# NaTaSO2 (P4/mmm): the biaxial strain in the (110) plane needed for a target in-plane stress

This search finds the biaxial strain in the (110) plane that gives NaTaSO2 (P4/mmm) an in-plane stress of 2.4 GPa, within 0.6 GPa. Each run is an LDA calculation in Quantum ESPRESSO. Only the settings -2, -1, +1 and +2 % can be computed.

Run one, at -1 %: -2.8 GPa. The value so far is too low. Since more stretching needs more tensile stress, the next run uses +2 %, which gives 5.1 GPa. By a linear estimate the target lies at about +1.0 %. The run at +1 %, the nearest setting, gives 2.7 GPa. The value falls within the tolerance, and no further runs are needed.